The target is a volume per atom of 21.177 Å³ for RhPb (P6/mmm), with a tolerance of 0.008 Å³, and the setting to be varied is the strain along [0001] under uniaxial stress. The calculations are done with r2SCAN in GPAW 26.7.0. The calculations are possible at the settings 0, +0.5, +1 and +1.5 % and at no others.

At 0 %, the first run gives a value of 21.117 Å³.

Stretching a crystal usually gives it more volume, as is known from physics. With the current value too low, this fixes the side on which the next setting lies, and +0.5 % was therefore run. Its result was 21.172 Å³. The value now agrees with the target of 21.177 Å³ within the tolerance, and the search is complete after two runs.